NiCu (P4/mmm): locating the biaxial strain in the (001) plane that yields a chosen volume per atom

Using r2SCAN in the unnamed code, runs on NiCu (P4/mmm) are made at several values of biaxial strain in the (001) plane until the volume per atom comes to 10.735 Å³, within 0.010 Å³. Calculations could be carried out only at the following settings: -2.4, -1.6, -0.8 and 0 %.

Starting at -2.4 %, the calculation yielded 10.671 Å³.

Since the value so far is too low and stretching a crystal usually gives it more volume, the search continued with -1.6 %. This run gave 10.742 Å³.

The target is thus met within the tolerance, and the search concludes.